**Setting strain along [010] under uniaxial stress so that ZrTi2N3 (P2/m) has the wanted transverse strain**

Which strain along [010] under uniaxial stress gives ZrTi2N3 (P2/m) a transverse strain of 0.66 %, within 0.06 %? Each run is a PBEsol calculation in VASP 6.6.1. The available settings are -2.4, -1.2, +1.2 and +2.4 %, and no runs can be made at other values.

Run 1 at +1.2 % yields −0.31 %.

The last result is too low, and a crystal that is stretched in one direction usually shrinks across it. The next run therefore uses −2.4 % and gives 0.62 %. This meets the target within the tolerance, and no further runs are needed.